Which of 10 films with (11-20) faces that contain sulfur has a minimum direct gap of 2.00 eV, within 0.06 eV? The minimum direct gap is calculated with PBEsol in the unnamed plane-wave code, one candidate at a time. Earlier calculations provide the mean nearest-neighbour distance for all candidates, as shown here.

```
candidate           crystal structure   film  mean nearest-neighbour distance (Å)
Zn2BeSe2S(11-20)                 P3m1  5.7 Å                               2.2338
CdPbSeS(11-20)                    R3m  6.3 Å                               2.5940
Cd5SeS4(11-20)                    R3m  4.2 Å                               2.4559
Zn2SeS(11-20)                    P3m1  5.8 Å                               2.2992
ZnS(11-20)                     P6_3mc  3.8 Å                               2.2343
Cd5TeSeS3(11-20)                  R3m  8.5 Å                               2.5242
CdHgTeS(11-20)                    R3m  8.7 Å                               2.5512
In2S3(11-20)                     R-3c  9.9 Å                               2.5220
MgCdSeS(11-20)                   P3m1  6.3 Å                               2.4530
Zn2Cd3Te3S2(11-20)                R3m  6.4 Å                               2.5133
```

Among films with (11-20) faces that contain sulfur, a larger mean nearest-neighbour distance has mostly gone with a smaller minimum direct gap in earlier results. The choice of the next candidate relies on this, within films with (11-20) faces that contain sulfur only. First candidate: Zn2Cd3Te3S2(11-20), giving 1.67 eV. Below target, so a smaller mean nearest-neighbour distance is needed. Cd5SeS4(11-20), at 2.4559 Å, gives 2.04 eV. The search stops here, since this crystal meets the target. Total: two runs.